# Looking through crystals that contain tin for a set value of density

We are looking for a crystal with a density of 6.74 g/cm³, give or take 0.20 g/cm³, among 12 crystals that contain tin. Each candidate is calculated in turn with LDA, using Quantum ESPRESSO 7.5. Known values of mean atomic mass for all candidates:

| candidate | structure | mean atomic mass (u) |
|---|---|---|
| ZrPdSn | half-Heusler | 105.45 |
| Sn5Te2S3 | I4/mmm | 94.49 |
| CuAg5Sn6 | P-3m1 | 109.60 |
| LaSnPb2 | P4/mmm | 168.00 |
| SrSnO2 | P4mm | 59.58 |
| SnPbO3 | cubic perovskite | 74.78 |
| Si2GeSnC2 | P3m1 | 45.26 |
| SiGe2Sn | P-4m2 | 73.01 |
| SnO | P4/nmm | 67.35 |
| YPd2Sn | Heusler | 105.11 |
| VCoSn | half-Heusler | 76.19 |
| SiGeSn2 | Pmm2 | 84.53 |

For crystals that contain tin, earlier data show a higher density mostly accompanying a higher mean atomic mass. That trend informs which candidate comes next.

The first candidate is VCoSn, and its density comes out as 8.30 g/cm³. Too high. Moving to a lower mean atomic mass, we try Si2GeSnC2 (45.26 u), which gives 5.01 g/cm³. On a straight line through the last two results, the target would lie at a mean atomic mass of roughly 61.52 u. Among the remaining candidates SrSnO2 comes closest, with 59.58 u. It gives 6.23 g/cm³. The last two results, joined by a straight line, point to a mean atomic mass of about 65.57 u. Running SnO (67.35 u), the nearest remaining, gives 6.82 g/cm³. This is the crystal we were looking for, so the search stops here.